Which of 12 crystals of three elements has a band gap of 4.9 eV, within 0.1 eV? To find out, I calculated the band gap for one candidate at a time. I used CAM-B3LYP in VASP 6.6.1. A relaxation with HSE06 was done first. The calculations here use the resulting structures.

The mean atomic mass does not need to be calculated. The table lists it for every candidate.

```
candidate,mean atomic mass (u)
CuScO2 (R-3m),35.12
KNbO3 (R3m),36.00
ZnSiO3 (Amm2),28.29
Si3Sn3N8 (Pm),39.46
LiScO2 (R-3m),20.97
GeSnO4 (I-4),42.56
ScAgO2 (R-3m),46.21
ZnGeO3 (Amm2),37.20
SiSn5N8 (Pm),52.41
RbNbO3 (R3m),45.27
CaTiO3 (I4/mcm),27.19
SiGeO4 (I-4),27.45
```

The choice of candidate follows earlier results. For crystals of three elements, the band gap mostly falls as the mean atomic mass rises.

For the first run, I chose ZnSiO3. Its calculated band gap is 8.1 eV.

This result is too high. So the next candidate should have a higher mean atomic mass. I chose SiSn5N8, with a mean atomic mass of 52.41 u. It gives 4.9 eV.

This crystal meets the target. No further candidates need to be checked.